This section searches 11 crystals of space group I-4 for a volume per atom of 13.716 Å³, with a tolerance of 0.600 Å³. The calculations use MACE-MPA-0+D3(BJ) in MACE and proceed candidate by candidate.

The candidates and their known mean atomic masses appear in the table.

| candidate | mean atomic mass (u) |
|---|---|
| Ga2CuAgSe4 | 78.3 |
| LuV2BiO8 | 51.2 |
| Ba2SiGeN4 | 53.9 |
| Sr2SiGeN4 | 41.5 |
| In2CuAgSe4 | 89.6 |
| Ga4As2PN | 59.2 |
| ZrHfGe2O8 | 45.2 |
| MgCu2GeTe4 | 91.8 |
| Zr2HfTiO8 | 44.7 |
| Al2CuAgSe4 | 67.7 |
| In2CdS4 | 67.2 |

The choice is guided by a trend seen in earlier results for crystals of space group I-4. In these, the volume per atom is mostly larger where the mean atomic mass is higher.

The first candidate is In2CdS4. Its volume per atom comes out as 25.479 Å³. Too high a result points to a crystal with a lower mean atomic mass. The choice is Sr2SiGeN4, with 41.5 u. It yields 13.503 Å³. With this result the target is met within the tolerance. This crystal is the answer, and the search took two runs.